This search concerns Zr2HfMoC2N2 (Cm). We want its volume per atom to come to 12.17 Å³, within 0.02 Å³, by choosing the biaxial strain in the (001) plane. Each setting is calculated with PBEsol in VASP. The runs are limited to 0, +0.75, +1.5 and +2.25 %.

We start at 0 %. The result is 12.08 Å³. The last result was too low. The next step follows from the fact that stretching a crystal usually gives it more volume. We therefore try +1.5 %. The run gives 12.27 Å³. A linear estimate from the last two runs points to about +0.71 %. We take the nearest setting, +0.75 %. The result is 12.17 Å³. The tolerance is met. The search took three runs in total.